Calculations with rVV10 in Quantum ESPRESSO 7.5 are used to locate the number of layers at which WSe2 (P6_3/mmc) has an electron affinity of 4.03 eV, within 0.01 eV. Calculations are available only at 1, 2, 3 and 4 layers.

At 2 layers, the starting point, the value is 3.91 eV. The value falls short of the target, but one run alone does not reveal the direction to go. A second run at 3 layers gives 4.00 eV. This moved toward the target without reaching it. Continuing in the same direction to 4 layers gives 4.03 eV. With this result inside the tolerance, the search is complete.